Here we search for the strain along [001] under uniaxial stress at which the transverse strain of MnCrO4 (P2_1/m) equals 0.893 % to within 0.080 %, using MACE-MPA-0 in MACE 0.3.16. Calculations are only available at the following settings: -1.6, -0.8, +0.8 and +1.6 %.

We start at +0.8 %, which gives −0.406 %. So far the result is too low. We know that a crystal that is stretched in one direction usually shrinks across it, and that points the search toward −0.8 %. The run with −0.8 % gave 0.403 %.

The linear estimate from the last two runs is about −1.77 %. The nearest setting we can use is −1.6 %, and it gives 0.928 %. We have our answer: −1.6 %, with a result of 0.928 %. That took three runs.

The table below lists every run from this section in the order it was carried out.

| strain (%) | transverse strain (%) |
|---|---|
| 0.8 | −0.406 |
| −0.8 | 0.403 |
| −1.6 | 0.928 |